Runs with PBEsol in VASP are used to find the share of Al replaced by Sc at which AlN (wurtzite) reaches a volume per atom of 11.444 Å³. A deviation of up to 0.050 Å³ is accepted. Calculations are available only at 0, 25, 50, 75 and 100 %.

The first run is at 100 %. It gives 13.197 Å³. A value that is too high came from the first run. That run used a setting at the end of the range. The remaining candidates all lie on one side. 75 % comes next. The result is 12.393 Å³. A straight line through the last two runs reaches the target at about 45 %. The nearest available setting is 50 %. It gives 11.473 Å³. The tolerance is met. The search took three runs in total.